Runs with r2SCAN in VASP are used to find the biaxial strain in the (001) plane that brings the strain normal to the plane of Hf2Ti3N5 (Immm) to 1.121 %, within 0.100 %. The choice is limited to -1.6, -0.8, +0.8 and +1.6 %, since runs are possible only there.

The first result, at -0.8 %, is 0.528 %. -1.6 % comes next and gives 1.066 %. It was chosen because the value so far is too low and a crystal that is stretched in a plane usually gets thinner across it. The search therefore ends, since the result is within the tolerance.